The question is at which pressure the density of NbPtTe4 (P2/m) reaches 9.09 g/cm³, within 0.03 g/cm³. We answer it with PBE+D3(BJ) calculations in VASP 6.6.1. Any run has to use one of 0, 1.5, 3 and 4.5 GPa. Settings in between are not available.

We start at 0 GPa and get 8.60 g/cm³. The value so far is too low. Since pressure raises the density, the next setting to try is 1.5 GPa, and it gives 8.83 g/cm³. Fit a straight line to the last two results and the target lands at roughly 3.2 GPa. At 3 GPa, the nearest setting, we get 9.03 g/cm³. Right direction, too short a step. At 4.5 GPa, further on, we get 9.20 g/cm³. 3 GPa and 4.5 GPa are neighbouring settings, and the target of 9.09 g/cm³ lies between their results. Neither result is within the tolerance, though. The closer one is 3 GPa, at 9.03 g/cm³. A straight line between the two results reaches 9.09 g/cm³ at about 3.5 GPa.